### Searching single layers for a wanted electron affinity

The question here is which of 12 single layers reaches an electron affinity of 2.5 eV, give or take 0.2 eV. We calculated the electron affinity one candidate at a time, using optB88-vdW in CP2K. We start from the band gaps of the candidates, which were calculated before:

\begin{tabular}{lr}
\hline
candidate & band gap (eV) \\
\hline
BiSbTe2Se & 0.79 \\
SnO2 & 2.35 \\
CdSnAs2S6 & 1.14 \\
Hf2TiS6 & 0.65 \\
PtO2 & 1.66 \\
Bi4BrCl3O4 & 2.54 \\
WMoS4 & 1.71 \\
BiSb5Se9 & 0.67 \\
Bi2Sb4Se9 & 0.69 \\
CdH2O2 & 2.54 \\
HfGeO3 & 3.27 \\
ZrSnS4 & 0.18 \\
\hline
\end{tabular}

Among single layers, earlier results show that a smaller electron affinity is mostly found where the band gap is larger. This guided our choice.

We started with ZrSnS4, which gives 6.6 eV. Since this is too high, the next candidate should have a larger band gap. We chose HfGeO3 (3.27 eV) and got 2.6 eV. So this is the crystal we were looking for.